Candidates among crystals that contain aluminium for a wanted volume per atom

The target was a volume per atom of 23.4 Å³, within 0.2 Å³. The candidates were 8 crystals that contain aluminium. I calculated one at a time, with PBEsol+D3(BJ) in GPAW. The table lists the mean atomic mass of each candidate. These values were known beforehand.

| candidate | mean atomic mass (u) |
|---|---|
| Al2S3 (R3) | 30.0 |
| AlGa2SbP4 (P-4m2) | 51.5 |
| AlGa2As2P (Imm2) | 57.9 |
| Al2Se3 (R3) | 58.2 |
| Al2In2SbP3 (Amm2) | 62.3 |
| LiAlO2 (R-3m) | 16.5 |
| Al2Te3 (R3) | 87.4 |
| AlGaIn2As3P (Cm) | 72.8 |

Earlier results for crystals that contain aluminium show that those with a higher mean atomic mass mostly have a larger volume per atom. I used that to pick the next candidate.

The first run was for AlGaIn2As3P. It gave a volume per atom of 24.0 Å³. Too high. Next was Al2Se3, with a lower mean atomic mass of 58.2 u. The result was 23.3 Å³. This one fits, so I stopped here.